The biaxial strain in the (11-20) plane required for a given volume per atom of CdTe (wurtzite)

The question considered here is at which biaxial strain in the (11-20) plane the volume per atom of CdTe (wurtzite) reaches 34.979 Å³, to within 0.070 Å³. It is answered by calculations with PBEsol in VASP. Calculations can be performed only at the following settings: -2, -1, 0, +1 and +2 %.

The first run, at 0 %, gives 34.229 Å³. The value obtained so far is too low. Since stretching a crystal usually gives it more volume, the next run is made at +1 %, which gives 34.575 Å³. A linear estimate from the last two results places the target near +2.2 %. The run is therefore made at +2 %, the closest setting available, and yields 34.937 Å³. The result is thus close enough to the target, and the search is complete after three runs.